Pressure as a control on the lattice parameter c of Mg2SiO4 (I4/mmm)

At which pressure does the lattice parameter c of Mg2SiO4 (I4/mmm) reach 10.6629 Å, within 0.0070 Å? We answer this with PET-OMAD-S calculations in UPET. Only the settings 0, 2.5, 5 and 10 GPa are available for runs.

Starting at 0 GPa gives 10.6814 Å. The value so far is too high. Since pressure usually shortens the lattice parameters, the next run uses 2.5 GPa. It gives 10.6478 Å. The settings 0 GPa and 2.5 GPa are neighbours, and the target of 10.6629 Å lies between their results. Neither result is within the tolerance. The closest is 2.5 GPa, with 10.6478 Å. A straight line between the two results reaches the target at about 1.4 GPa.